This section determines the biaxial strain in the (001) plane at which the minimum direct gap of PbS (rock salt) reaches 0.55 eV, within 0.01 eV, using PBE calculations in Elk. Runs can be carried out at -1, -0.5, 0, +0.5 and +1 %, and at no other setting.

The first run, at 0 %, gives 0.49 eV. The result lies below the target. Since one run alone does not indicate the direction, a second run follows at -1 %, giving 0.43 eV. The last two runs, joined by a straight line, point to roughly +1.00 %. At +1 %, the closest setting that can be used, the result is 0.55 eV. This is within the tolerance, and the search ends after three runs.